## CsSnBr3 (cubic perovskite): reaching a target density by varying the share of Cs replaced by Rb

Search for CsSnBr3 (cubic perovskite): at what share of Cs replaced by Rb is the density equal to 3.663 g/cm³, within 0.020 g/cm³? Each run is a PBE calculation in VASP 6.6.1. Runs are available only at 0, 33.3, 66.7 and 100 %.

The search starts at 66.7 %. The result is 3.757 g/cm³.
That is too high. One run does not show which way to go. A second run is made at 100 %. It gives 3.652 g/cm³.
This meets the target. At 100 % the value is 3.652 g/cm³. The search took two runs.